The task was to find a crystal with a density of 10.238 g/cm³, within 0.200 g/cm³, among 11 crystals that contain cobalt. Calculations used PET-OMat-S in UPET, one crystal after another. For each candidate, the mean atomic mass was known in advance. The table gives it.

```
candidate,mean atomic mass (u)
Fe4CoNi3 (P4mm),57.30
Fe3Co5 (Amm2),57.78
Al3CoNiCu (P3m1),43.69
CaCoO3 (cubic perovskite),29.40
MgCo2Sn2S2 (C2/m),63.39
Co3TeO6 (R3),40.04
Co3Ru (R-3m),69.47
FeCo3 (C2/m),58.16
HfCoNiRu (F-43m),99.30
NbCo2ReP2 (Pmn2_1),76.49
MnCo2Pt (Pmm2),91.97
```

The choice followed earlier results for crystals that contain cobalt. In these, the density was mostly higher where the mean atomic mass was higher.

The first candidate was Co3TeO6. Its density came out as 5.988 g/cm³. The result was below the target. We chose NbCo2ReP2, whose mean atomic mass was higher at 76.49 u. It gave 10.255 g/cm³. This was the crystal we were looking for. The search stopped.